Out of 11 crystals of three elements, the goal is one with a minimum direct gap of 1.71 eV, within 0.30 eV. Candidates are calculated one after another with HSE06+D3(BJ) in VASP. The crystal structures were relaxed beforehand with r2SCAN, not with the method used for these values.

For each candidate the mean atomic mass is already available:

```
candidate                   mean atomic mass (u)
In3SbP2 (Imm2)                              88.0
CsCdCl3 (cubic perovskite)                  70.3
In4As3P (P-43m)                             89.4
GaInSb2 (P-4m2)                            107.0
MgSnO3 (R32)                                38.2
Ga3In2P5 (R3m)                              59.4
NaHF2 (R-3m)                                15.5
NaBiS2 (I4_1/amd)                           74.0
AgGaS2 (P-4m2)                              60.4
Li2ClF (P4/mmm)                             17.1
InBP2 (P-4m2)                               46.9
```

Among crystals of three elements, a higher mean atomic mass has mostly gone together with a smaller minimum direct gap in earlier results, and we can use that to pick candidates. Starting with MgSnO3, the result is 4.07 eV. To bring the value down, the next candidate needs a higher mean atomic mass. That is AgGaS2, with 60.4 u, which gives 1.85 eV. So this crystal is the one, found after two runs.